This experiment determines, with r2SCAN in VASP, the biaxial strain in the (0001) plane at which W2Si (P-31m) has a strain normal to the plane within 0.3 % of 1.5 %. Calculations can be carried out at the following settings only: -2, -1, +1 and +2 %.

First setting: −2 %. Result: 3.1 %. At this stage the result is too high, and a crystal that is stretched in a plane usually gets thinner across it. Setting +1 % is therefore run next. It gives −1.2 %. Estimate (straight line through the last two runs): about −0.9 %. Next run at −1 %, nearest available. Result: 1.4 %. This meets the target of 1.5 % within the tolerance, and the search stops here.